Using LAMMPS and rigid-ion Morse, we search for the pressure at which MgGeO3 (R-3) reaches a mean nearest-neighbour distance of 1.8524 Å within 0.0010 Å. Calculations are available only at the following settings: 0, 4, 8 and 12 GPa.

Starting at 4 GPa, the calculation yields 1.8695 Å. So far the result is too high. We know that pressure usually brings the atoms closer together. Following that, the next run uses 12 GPa and yields 1.8522 Å. That value lies close enough to the target of 1.8524 Å, and the search stops after two runs.